There are 9 crystals that contain copper to choose from, and the one wanted has a formation energy of −0.28 eV/atom, to within 0.02 eV/atom. Its formation energy is found by calculations with PBEsol in VASP, done for one candidate after another.

The following table shows the mean nearest-neighbour distance of the candidates, which is known from earlier calculations.

```
candidate   structure  mean nearest-neighbour distance (Å)
TiCu2Au        P4/mmm                                2.630
AlCu3           P-6m2                                2.527
Tl2CuAuO2        C2/m                                2.084
CdCu2SnSe4       Aem2                                2.428
TaCu2Ir        P4/mmm                                2.624
AlCuSn           Ima2                                2.640
NbCu         I4_1/amd                                2.671
CuPt4Ir          I422                                2.547
NbCu3Se4        P-43m                                2.432
```

Previous results for crystals that contain copper indicate that the formation energy is mostly higher where the mean nearest-neighbour distance is larger. This relation guided the search. The first candidate is AlCu3, and its formation energy comes out as −0.05 eV/atom. The result lies above the target, so CdCu2SnSe4 is tried next, as its mean nearest-neighbour distance is smaller (2.428 Å). It gives −0.28 eV/atom. This matches the target of −0.28 eV/atom within the tolerance, so the search among the crystals ends here.